Among 8 films with (11-20) faces that contain tellurium, we seek one with a surface energy of 0.89 J/m², allowing a deviation of 0.02 J/m². Each candidate is calculated separately with PBE, using SIESTA 5.4.2.

Values of the mean nearest-neighbour distance for all candidates, taken from earlier calculations, appear in the following table.

```
candidate        crystal structure   film  mean nearest-neighbour distance (Å)
Na6SiTe(11-20)               P-6m2  8.0 Å                               3.0308
PtTeSe(11-20)                 P3m1  5.9 Å                               2.5726
Hg2TeSe(11-20)                P3m1  4.6 Å                               2.6783
NaBiTe2(11-20)                R-3m  4.5 Å                               2.9670
NiPdTeSe(11-20)               P3m1  7.9 Å                               2.5118
IrTe2(11-20)             CdI2 type  9.8 Å                               2.6200
Sc2Te2Se(11-20)              P-6m2  4.4 Å                               2.7098
PtTeS(11-20)                  P3m1  9.6 Å                               2.4686
```

In earlier results for films with (11-20) faces that contain tellurium, a lower surface energy mostly appears together with a larger mean nearest-neighbour distance, and the search used this relation to decide which candidates to calculate.

Calculating Na6SiTe(11-20) first yields a surface energy of 0.34 J/m². The value falls short, so IrTe2(11-20) is calculated next, as its mean nearest-neighbour distance of 2.6200 Å is smaller. This gives 0.88 J/m². This crystal is the one that was looked for, and the search stopped here.